The question taken up next concerns AlIr (CsCl type): which pressure gives it a Debye temperature of 377.2 K, to within 2.0 K? It is settled by calculations with PBE in Quantum ESPRESSO. Calculations are available at 0, 2.5, 5 and 10 GPa and at no other settings.

Starting at 0 GPa gives a value of 361.8 K.

The first run was placed at one end of the range of settings, and its result came out too low. Only settings on one side are left to try, so the search moves to 2.5 GPa, which gives 370.2 K.

Fitting a straight line to the last two runs gives an estimate of about 4.6 GPa for the target. With 5 GPa as the nearest available setting, the result is 378.3 K.

Here the result agrees with the target of 377.2 K to within the tolerance, and the search closes after three runs.